Out of 15 crystals that contain antimony, we want one whose minimum direct gap comes to 1.77 eV, with a tolerance of 0.06 eV. The minimum direct gap is computed with MS2 in VASP, one candidate after another. Before running these calculations, we relaxed all structures with r2SCAN. For every candidate, the mean atomic mass is known beforehand and listed here.

| candidate | mean atomic mass (u) |
|---|---|
| RbSn2Sb3O12 (R-3) | 48.9 |
| ScSbO3 (R-3) | 42.9 |
| Ca2ScSbO6 (P4/mmm) | 34.3 |
| K2Sb4S7 (C2/c) | 60.7 |
| AlGa2Sb3 (Pm) | 88.6 |
| AlIn2SbAs2 (Imm2) | 88.0 |
| Ba3SbN (P6_3/mmc) | 109.6 |
| Al3InSb4 (I-42m) | 85.4 |
| Al3Ga3Sb4As2 (Cm) | 77.2 |
| Ag6SbPS6 (R3) | 70.9 |
| AlGa2SbAs2 (Cm) | 73.0 |
| MgSb2O6 (P4_2/mnm) | 40.4 |
| TlSbO3 (R-3) | 74.8 |
| InSbO4 (P3_121) | 50.1 |
| Al3Ga2Sb5 (R3m) | 82.9 |

Among crystals that contain antimony, a higher mean atomic mass mostly goes with a smaller minimum direct gap, according to earlier results. That helps us decide which candidate to try.

The first candidate is TlSbO3, and its minimum direct gap comes out as 1.21 eV.

To bring the result up, we choose K2Sb4S7, whose mean atomic mass of 60.7 u is lower. Its result is 1.92 eV.

Fitting a straight line to the last two results gives a mean atomic mass of about 63.7 u. The best match left is Ag6SbPS6 (70.9 u), which comes out at 1.76 eV.

This is the one we were looking for, found after three runs.